For AlAgS2 (P6_3/mmc), the biaxial strain in the (0001) plane is varied until the birefringence comes to 0.2507 within 0.0007, with each run calculated by PBEsol in the unnamed plane-wave code. Runs are possible only at the following settings: 0, +1, +2 and +3 %.

The first run, at 0 %, gives 0.2544.

Starting from an end setting gave a result that is too high. The search therefore proceeds in the one direction left open, to +1 %, where the result is 0.2508. Here the result falls within the tolerance around the target 0.2507, and the search ends.